Tuning the uniaxial stress of Ti2AlC (P6_3/mmc) by varying the strain along [0001] under uniaxial stress

Using SevenNet 0.13.0 with SevenNet-l3i5, we search for the strain along [0001] under uniaxial stress at which the uniaxial stress of Ti2AlC (P6_3/mmc) equals −2.4 GPa within 0.4 GPa. The set of available settings is limited to -2, -1, +1 and +2 %.

At +1 %, the first calculation gives 2.2 GPa.

The value so far is too high. Since more stretching needs more tensile stress, the next setting should be −2 %, which gives −4.4 GPa.

From a straight line through the two most recent points, the target lies near −1.1 %. At −1 %, the nearest available setting, the result is −2.2 GPa.

This result is close enough to the target, so no further runs are needed.